This entry records a search over biaxial strain in its plane for WMoS4 (single layer). The target is a mean nearest-neighbour distance of 2.4280 Å, within 0.0010 Å, and each run is a PBE calculation in GPAW 26.7.0. The available runs cover -1, 0, +1 and +2 % and nothing in between.

The first run, at 0 %, gives 2.4141 Å.

At this point the value was too low, and it is known that stretching a crystal usually moves its atoms apart. Following that, I tried +2 %, which gave 2.4274 Å. That is within the tolerance, so I ended the search here after two runs.